Among 10 crystals of space group P3m1 that contain selenium, we want one whose density is 5.3 g/cm³, within 0.2 g/cm³. The density is calculated for each candidate in turn, with rev-vdW-DF2 in VASP 6.6.1. Here is the known mean atomic mass for every candidate.

| candidate | mean atomic mass (u) |
|---|---|
| TiSn2Se2S4 | 63.5 |
| Hf3Se2S4 | 91.3 |
| Na2Ga2TeSe3 | 68.7 |
| Pt3Te2Se2S2 | 118.1 |
| Ge3Te2Se | 92.0 |
| ZrReSnSe6 | 96.7 |
| WMo2Se6 | 94.4 |
| W4Te3Se5 | 126.1 |
| SnSeS | 76.6 |
| GaInSe2 | 85.6 |

Earlier results for crystals of space group P3m1 that contain selenium show that a higher mean atomic mass mostly goes with a higher density. We use that to guide the choice.

The first candidate is Hf3Se2S4, and its density comes out at 6.6 g/cm³. That is too high, so we move to a crystal with a lower mean atomic mass: SnSeS, at 76.6 u. It gives 5.2 g/cm³. So this is the one, and the search ends here.